We search 8 crystals that contain germanium for a minimum direct gap of 1.1 eV, within 0.1 eV. Each candidate needs its own calculation. These use PBE in CP2K.

For each candidate, the formation energy is already known from previous calculations. The table collects them.

| candidate | formation energy (eV/atom) |
|---|---|
| Si3Ge5 (P-43m) | 0.0350 |
| TiGe2SnO6 (Amm2) | -1.6340 |
| ZrGe2O6 (C222) | -2.0399 |
| Zr3Ge3N8 (Imm2) | -0.6198 |
| ZrHf2GeO8 (Amm2) | -2.9230 |
| Ge4SN4O (Cm) | -0.2675 |
| In4GeO8 (C2/m) | -1.4022 |
| Y2SiGeO7 (Cm) | -2.8560 |

Earlier results for crystals that contain germanium show a trend. Those with a higher formation energy mostly have a smaller minimum direct gap. We use this to choose the next candidate.

1. The first candidate is TiGe2SnO6. Its minimum direct gap comes out as 1.7 eV.
2. The last result is too high. We therefore try In4GeO8, whose formation energy of -1.4022 eV/atom is higher. This gives 1.1 eV.

The value agrees with 1.1 eV within the tolerance. So this crystal is the one we wanted.